The aim is to find, among 10 crystals that contain gallium, a crystal whose band gap is 1.0 eV within 0.1 eV. We calculate one candidate after another, using PBE in GPAW 26.7.0. The calculations start from structures that had already been relaxed with PBEsol. The mean atomic mass needs no new calculation. The values for all candidates are these:

\begin{tabular}{lrr}
\hline
candidate & structure & mean atomic mass (u) \\
\hline
Ga4SbAsP2 & Cm & 67 \\
AlGaInAs3 & C222\_1 & 73 \\
GaSn4 & Ccce & 109 \\
Ga3InN4 & Pmn2\_1 & 48 \\
Al2Ga2As3P & Amm2 & 56 \\
Ga4As3P & Amm2 & 67 \\
AlGaAg2Te2Se2 & C2 & 91 \\
GaAu6Si2 & P-62m & 145 \\
AlGa2As2P & C2 & 58 \\
Y2Ga3InN6 & P31m & 49 \\
\hline
\end{tabular}

To choose the next candidate, we rely on a trend seen in earlier results for crystals that contain gallium: a higher mean atomic mass mostly comes with a smaller band gap.

Starting with AlGaAg2Te2Se2, we get 0.7 eV.

Too low, so we move to a lower mean atomic mass and try AlGaInAs3 (73 u). Its result is 0.6 eV.

With AlGaInAs3, the result went away from the target, contrary to the rule of thumb. Clearly the mean atomic mass is not the whole story, but we continue. To bring the result up, we choose Ga3InN4, whose mean atomic mass is lower at 48 u. The calculation gives 1.1 eV.

This is the crystal we were looking for, and the search ends here.